Among 10 crystals that contain magnesium, we look for a longitudinal speed of sound of 3.4 km/s within 0.2 km/s. Candidates are run one after another, with PET-OMat-S in UPET.

We already have the mean nearest-neighbour distance of every candidate from earlier calculations. The table shows them.

```
candidate     structure  mean nearest-neighbour distance (Å)
Mg2TiMnPt2O8       C2/m                                1.972
MgZnCd2Te4           Cm                                2.764
MgNi2O3           P-3m1                                2.113
MgHgW2O8             P2                                1.939
MgCdHgO3         Cmc2_1                                2.082
MgCd3Te2Se2        P3m1                                2.738
MgZnTe2O8            P2                                1.943
MgHg5Te3Se3        P3m1                                2.749
LiMg4B3N6         Im-3m                                1.674
MgCd5SeS5          P31m                                2.540
```

Earlier results show a trend for crystals that contain magnesium. A larger mean nearest-neighbour distance usually comes with a lower longitudinal speed of sound. We choose candidates with this in mind. For Mg2TiMnPt2O8, the first candidate, the longitudinal speed of sound is 5.2 km/s. Above target. MgNi2O3 has a larger mean nearest-neighbour distance, 2.113 Å, and gives 7.4 km/s. MgNi2O3 does not follow the rule of thumb and lands further off. The mean nearest-neighbour distance is not the whole story. We go on. Since the result is too high, the next candidate has a larger mean nearest-neighbour distance: MgZnCd2Te4, at 2.764 Å, giving 3.3 km/s. That matches 3.4 km/s. The search ends after three runs.